### Finding the biaxial strain in the (001) plane that gives Ti2Al3IrRu4 (P4mm) a target density

Target: a density of 9.289 g/cm³ ± 0.008 g/cm³ for Ti2Al3IrRu4 (P4mm). The setting varied is biaxial strain in the (001) plane, and each run is a SevenNet-0 calculation in SevenNet 0.13.0. The available settings are limited to -2.4, -1.6, -0.8 and 0 %.

Starting at 0 %, the value obtained is 9.123 g/cm³. The value so far is too low. Since stretching a crystal usually lowers its density, the next run used −0.8 %, which gave 9.184 g/cm³.

On a straight-line estimate the target falls at about −2.18 %, so the next run is at the nearest setting, −2.4 %. It gives 9.290 g/cm³. As this is close enough to the target of 9.289 g/cm³, no further runs were needed.